# Biaxial strain in the (10-10) plane needed for a chosen maximum atomic spin moment in TiNbCrN3 (P3m1)

We look for the biaxial strain in the (10-10) plane at which TiNbCrN3 (P3m1) has a maximum atomic spin moment of 2.010 μB, within 0.004 μB. The runs use PBEsol in Quantum ESPRESSO. The available settings are 0, +0.75, +1.5 and +2.25 %. No other settings can be run.

First run: +0.75 %, giving 1.984 μB.

This is too low. One run does not show which way to go, so we try +2.25 %. It gives 2.035 μB.

A straight line through the last two runs reaches the target near +1.51 %. The closest available setting is +1.5 %, which gives 2.012 μB.

That is close enough to 2.010 μB. The search stops after three runs.